### Which of the crystals of space group P-3m1 has the wanted minimum direct gap

Below, 8 crystals of space group P-3m1 are examined one at a time until one has a minimum direct gap within 0.100 eV of 3.840 eV. Each minimum direct gap is calculated with PBEsol in SIESTA 5.4.2. Before these calculations, all structures had been relaxed with rev-vdW-DF2.

The mean atomic mass of each candidate is already known and is listed below.

| candidate | mean atomic mass (u) |
|---|---|
| MgIn2H8 | 24 |
| Sc2Ge2Te5 | 97 |
| MgAl2H8 | 8 |
| WMoTe4 | 132 |
| MgB2H8 | 5 |
| GeBi4Te7 | 150 |
| MgGa2H8 | 16 |
| Sc4GeTe7 | 95 |

The choice is guided by what earlier results show for crystals of space group P-3m1: where the mean atomic mass is higher, the minimum direct gap is mostly smaller. Starting with GeBi4Te7, we obtain 0.419 eV. Too low. Moving to a lower mean atomic mass, the search takes MgIn2H8, at 24 u, which returns 3.316 eV. Since the value falls short of the target, MgAl2H8 was taken next because of its lower mean atomic mass of 8 u. The result is 4.576 eV. Drawing a straight line through the last two results, we expect the target near a mean atomic mass of 17 u. MgGa2H8, with 16 u, is the nearest remaining candidate and gives 3.881 eV. This crystal is the one the search was for. It took four runs to find it.